# Searching among point defects in crystals that contain platinum for a chosen change in volume per atom

Which of 11 point defects in crystals that contain platinum reaches a change in volume per atom of -1.9 %, within 0.1 %? To answer this, I computed the change in volume per atom of one candidate at a time with HSEsol in the unnamed plane-wave code. Table 1 lists the distance to the site's neighbours of each candidate, taken from earlier calculations.

```
candidate	crystal structure	defect	mean distance to neighbours (Å)
CoPtO2	R-3m	Li-doped, cell of 28 atoms	1.92
ScInPdPt	F-43m	Ge-doped, cell of 32 atoms	2.71
Pt2Ge	P31m	Bi-doped, cell of 54 atoms	2.71
In2Pt	antifluorite	Co-doped, cell of 24 atoms	2.63
TiPt3	P6_3/mmc	Au-doped, cell of 32 atoms	2.77
Pt2Si	I4/mmm	Mn-doped, cell of 24 atoms	2.61
Nb3Pt	Pm-3n	Cu-doped, cell of 32 atoms	2.81
AlPt3	Cu3Au type	Pb-doped, cell of 32 atoms	2.82
PtSi	Pnma	6.25% Zr	2.74
AlPt	P2_13	6.25% Mn	2.70
Al7AgPt5Ru2	Cm	Ge-doped, cell of 45 atoms	2.82
```

Within point defects in crystals that contain platinum, earlier calculations show that the change in volume per atom mostly rises together with the distance to the site's neighbours, such that a larger distance to the site's neighbours means a larger change in volume per atom. The search followed this trend.

My first calculation was for PtSi with 6.25% Zr, giving 1.3 %. The result lies above the target, which calls for a smaller distance to the site's neighbours. I took Mn-doped Pt2Si, at 2.61 Å, and its calculation gave -1.9 %. With this result inside the tolerance, I identified this crystal as the one sought.